## Selecting among crystals of two elements by longitudinal speed of sound

For 13 crystals of two elements, the longitudinal speed of sound is calculated with MACE-MPA-0 in MACE 0.3.16, candidate by candidate, until one reaches 4.372 km/s within 0.200 km/s.

The following table lists the mean nearest-neighbour distance for each candidate, taken from earlier calculations.

<table>
<tr><th>candidate</th><th>structure</th><th>mean nearest-neighbour distance (Å)</th></tr>
<tr><td>Si11Ge</td><td>Pmm2</td><td>2.3694</td></tr>
<tr><td>KC</td><td>I4_1/acd</td><td>2.1250</td></tr>
<tr><td>PtW3</td><td>Pm-3n</td><td>2.5677</td></tr>
<tr><td>FeMo</td><td>CsCl type</td><td>2.5933</td></tr>
<tr><td>ScAg</td><td>CsCl type</td><td>2.9835</td></tr>
<tr><td>CrH2</td><td>fluorite</td><td>1.7780</td></tr>
<tr><td>LiBr</td><td>rock salt</td><td>2.7637</td></tr>
<tr><td>CoNi3</td><td>C2/m</td><td>2.4841</td></tr>
<tr><td>Al5Cu</td><td>P2/m</td><td>2.7323</td></tr>
<tr><td>CrIr</td><td>P4/mmm</td><td>2.6463</td></tr>
<tr><td>FeSi</td><td>CsCl type</td><td>2.3638</td></tr>
<tr><td>Hg3P2</td><td>Ia-3</td><td>2.5725</td></tr>
<tr><td>ZrV</td><td>Cmmm</td><td>2.8083</td></tr>
</table>

The choice of candidate follows a trend from earlier results for crystals of two elements: where the mean nearest-neighbour distance is larger, the longitudinal speed of sound is mostly lower. For CoNi3, the first candidate, the result is 6.339 km/s. Too high. The next candidate, ZrV, has a larger mean nearest-neighbour distance of 2.8083 Å and gives 4.410 km/s. This crystal meets the target of 4.372 km/s, found after two runs.